Locating the biaxial strain in the (0001) plane at which BaSb2O6 (P-31m) reaches a set minimum direct gap

Using FLEUR with PBE, we vary the biaxial strain in the (0001) plane for BaSb2O6 (P-31m) until its minimum direct gap comes to 2.555 eV, within 0.040 eV. Runs are possible only at -1.2, 0, +1.2 and +2.4 %, so the answer is limited to these settings.

Starting from 0 %, the calculation returns 3.080 eV.

The first value is too high, and one point gives no direction. The run at -1.2 % returns 3.309 eV.

From the last two runs, a linear estimate gives +2.8 %. At +2.4 %, the closest available setting, the result is 2.567 eV.

That meets the target of 2.555 eV within the tolerance. The search ends after three runs.